## How I found the strain along [1-100] under uniaxial stress for a chosen volume per atom in ZnS (R3m)

To find the strain along [1-100] under uniaxial stress that brings the volume per atom of ZnS (R3m) to 20.217 Å³ (within 0.008 Å³), I ran a series of SevenNet-0 calculations in SevenNet. I can only run the calculations at -1, -0.5, 0, +0.5 and +1 %, so the answer has to come from one of those settings.

I started at 0 % and got 20.253 Å³.

So far the value is too high. We know that stretching a crystal usually gives it more volume, so the next setting I tried was −0.5 %. It gave 20.212 Å³.

Since this is within the tolerance, I ended the search here.